Which biaxial strain in the (010) plane brings the mean nearest-neighbour distance of Mg2GaAgSe4 (Pmn2_1) to 2.479 Å, give or take 0.001 Å? Runs with r2SCAN+D4 in VASP settle it. The available runs cover 0, +1.2, +2.4 and +3.6 % and nothing in between.

We start at 0 % and obtain 2.471 Å.

The value so far is too low. Since stretching a crystal usually moves its atoms apart, the next setting to try is +2.4 %, which gives 2.488 Å.

Treating the change between the last two runs as linear, we expect the target near +1.1 %. The run at +1.2 %, the nearest available, gives 2.479 Å.

With the target reached within the tolerance, no further runs are needed. In total the search took three runs.